I looked for the biaxial strain in the (111) plane at which Zn3BeTe4 (P-43m) has a minimum direct gap of 2.09 eV, allowing 0.01 eV either way, and used r2SCAN in the unnamed code for every run. The available settings are -0.75, 0, +0.75 and +1.5 %. No runs are possible between or beyond these values.

My first run was at -0.75 %. It gave 2.32 eV. My first run used a setting at one end of the available range, and its value was already too high. That left only the settings on one side, so I ran 0 % next, which gave 2.31 eV. Closer, but not yet there. Going further, to +0.75 %, gave 2.20 eV. Following a straight line through the last two runs leads to about +1.50 %. The nearest available setting, +1.5 %, gave 2.09 eV. Since this lies within the tolerance, no further runs were needed. The search took four runs in total.